# Adjustment of share of Hf replaced by Sc to set the Debye temperature of HfN (rock salt)

The aim was to find the share of Hf replaced by Sc at which the Debye temperature of HfN (rock salt) reached 499 K, within 20 K. This was answered with PET-OMAD-S calculations in UPET 0.3.1. The set of settings was fixed in advance at 0, 25, 50, 75 and 100 %, so runs could be made at these values only.

The run at 25 % came first and gave 556 K.
Too high so far. One run alone could not show the direction, and a second was made at 0 %, with 495 K.
The result fell within the tolerance, and no further runs were needed.